At which biaxial strain in the (001) plane does the mean nearest-neighbour distance of Zr2TiPtSi4 (Pm) come to 2.483 Å, within 0.002 Å? This is determined with r2SCAN in VASP 6.6.1. The accessible settings are limited to -3, -2, -1 and 0 %.

A first run at 0 % gives 2.493 Å. Because stretching a crystal usually moves its atoms apart, a value that is too high calls for -1 %. This gives 2.482 Å. This lies within tolerance, so the search stops after two runs.